At which pressure does the volume per atom of Mg2Sn (antifluorite) come to 23.96 Å³, within 0.20 Å³? This is determined here by calculations with revTPSS, carried out in VASP. Runs can be performed at 0, 2, 4, 6 and 8 GPa, and at no settings in between.

Starting from 0 GPa, the first result is 25.92 Å³. At this point the result is too high. It is known that pressure lowers the volume per atom. This points the search toward 2 GPa, where the value is 24.86 Å³. A straight line through the last two runs reaches the target at about 3.7 GPa. The nearest available setting is 4 GPa, which gives 23.98 Å³. That value is close enough to the target of 23.96 Å³, and no further runs are needed.

All runs are collected in the following table in the order in which they were carried out.

| pressure (GPa) | volume per atom (Å³) |
|---|---|
| 0 | 25.92 |
| 2 | 24.86 |
| 4 | 23.98 |